We searched among 9 crystals of four elements for one with a minimum optical phonon frequency of 123.4 cm⁻¹, within 3.0 cm⁻¹, calculating the minimum optical phonon frequency with PET-OMat-S in UPET 0.3.1 for one candidate at a time.

For each candidate, the bulk modulus obtained in earlier calculations is given in the table below.

| candidate | bulk modulus (GPa) |
|---|---|
| NbAlRhRu (P4mm) | 205.5 |
| Sc5AlInN7 (Cm) | 190.3 |
| Li4InAgGe2 (R-3m) | 42.6 |
| Ta2VCN2 (Amm2) | 278.7 |
| HfNbAl3C4 (P-6m2) | 195.8 |
| AlNiAgPt (Pmmm) | 159.8 |
| MnCuTeSe (R3m) | 64.5 |
| Ti2NiPdSi2 (P2_1/m) | 165.0 |
| Al2GaIn2P5 (Imm2) | 71.1 |

Since earlier results for crystals of four elements show that a higher minimum optical phonon frequency is mostly found where the bulk modulus is higher, the search was directed accordingly. We began with MnCuTeSe, for which the calculation yields 57.9 cm⁻¹. This is below the target, so we turned to a crystal with a higher bulk modulus, namely Sc5AlInN7 (190.3 GPa), which gives 127.0 cm⁻¹. The value exceeds the target, and we therefore selected Ti2NiPdSi2, whose bulk modulus of 165.0 GPa is lower. Its calculation gives 126.0 cm⁻¹. The crystal thus meets the target of 123.4 cm⁻¹ within the tolerance and is the one the search was aimed at.